The question here is which of 14 crystals that contain titanium has a minimum direct gap of 3.4 eV, to within 0.1 eV. I calculated the minimum direct gap of the candidates one after another with PBE, using GPAW. The mean nearest-neighbour distance of every candidate is known from earlier calculations and is given in the following table.

```
candidate	structure	mean nearest-neighbour distance (Å)
Sr2TiO4	I4/mmm	2.126
Sr2HfTiO6	Fm-3m	2.160
TiSnO4	Pmn2_1	2.009
Ti3NiPt2Ge3	I-4m2	2.528
PbTiO3	cubic perovskite	2.149
Ti5SiN8	R-3m	1.958
Mg2TiSiO6	R3	1.877
Ti3SnO8	P3m1	1.821
ZrHfTi2O8	Cmm2	1.988
HfTiPb2O6	Imm2	2.050
TiO2	P4_2/nmc	1.896
TiPbSO2	P4/mmm	2.251
Li2TiWO6	R3	1.905
Zr2HfTiS8	P-4m2	2.517
```

For crystals that contain titanium, previous results indicate that the minimum direct gap is mostly smaller when the mean nearest-neighbour distance is larger. This guided my selection.

I began with Ti3NiPt2Ge3 and found a minimum direct gap of 0.8 eV. The result lies below the target, which calls for a smaller mean nearest-neighbour distance. I took TiSnO4, at 2.009 Å, and its calculation gave 1.8 eV. The value falls short of the target. I therefore chose a candidate with a smaller mean nearest-neighbour distance, namely Ti3SnO8 (1.821 Å), and obtained 3.5 eV. With this result inside the tolerance, I identified this crystal as the one sought.